We want to find the biaxial strain in the (0001) plane at which SiGe (wurtzite) has a Poisson's ratio of 0.1745, to within 0.0020. The calculations use PBEsol in Quantum ESPRESSO. Only the settings 0, +1.2, +2.4 and +3.6 % can actually be computed here.

We start at 0 % and get 0.2154. We started at the edge of the range and landed too high. From here the search can only go one way, so we try +2.4 %. This gives 0.1890. A straight line through the last two runs reaches the target at about +3.7 %. The nearest available setting is +3.6 %, and it gives 0.1745. This lands close enough to 0.1745, and we stop.